Adjusting the biaxial strain in the (001) plane to reach a wanted mean nearest-neighbour distance in GaAlP2 (P-4m2)

The task is to find the biaxial strain in the (001) plane that brings the mean nearest-neighbour distance of GaAlP2 (P-4m2) to 2.390 Å, within 0.001 Å. Each run is a calculation with PBE in VASP 6.6.1. The allowed settings are -1, -0.5, 0, +0.5 and +1 %, and no others.

A first calculation at 0 % yields 2.382 Å. We have a value that is too low. It is known that stretching a crystal usually moves its atoms apart. That points the search toward +0.5 %. With +0.5 % we obtain 2.386 Å. A straight line through the last two runs reaches the target at about +1.00 %. The nearest available setting is +1 %. It gives 2.390 Å. The tolerance is met. The search took three runs.

The table below lists all runs described above. They appear in the order in which they were made.

| strain (%) | mean nearest-neighbour distance (Å) |
|---|---|
| 0 | 2.382 |
| 0.5 | 2.386 |
| 1 | 2.390 |